Which of 15 crystals of space group Pmm2 has a volume per atom of 24.675 Å³, within 0.600 Å³? We calculated the volume per atom with PBEsol in GPAW 26.7.0, one candidate at a time.

The known values of the mean atomic mass for the candidates are given in the following table.

| candidate | mean atomic mass (u) |
|---|---|
| Ga4BiAs3 | 89 |
| HfSiC2 | 58 |
| BaCaCu2Si2 | 60 |
| HfSi3Ge3C | 62 |
| In4BiSb3 | 129 |
| Zr3TiO8 | 37 |
| GeSiC2 | 31 |
| Sn4TeSe2S | 99 |
| Ni2SiGe | 55 |
| In4B4Bi5As3 | 111 |
| NiAg3 | 96 |
| GaInTe2H2 | 74 |
| LaGaTe2H2 | 78 |
| Zn2CdHgP2Br2 | 83 |
| GaAg6Sn | 104 |

Among crystals of space group Pmm2, a higher mean atomic mass has mostly been found together with a larger volume per atom in earlier results, and the selection of candidates was guided accordingly. We began with Ni2SiGe, for which the volume per atom is 12.101 Å³. With the value below the target, the search moved to GaAg6Sn, a crystal with a higher mean atomic mass (104 u), which gives 17.269 Å³. Since the result is too low, In4BiSb3, whose mean atomic mass is higher at 129 u, was calculated next, giving 35.083 Å³. Fitting a straight line to the last two points, the target corresponds to a mean atomic mass near 114 u. In4B4Bi5As3, at 111 u, is the nearest candidate left and yields 24.921 Å³. This agrees with the target of 24.675 Å³ within the tolerance, so this crystal is the one sought, identified after four runs.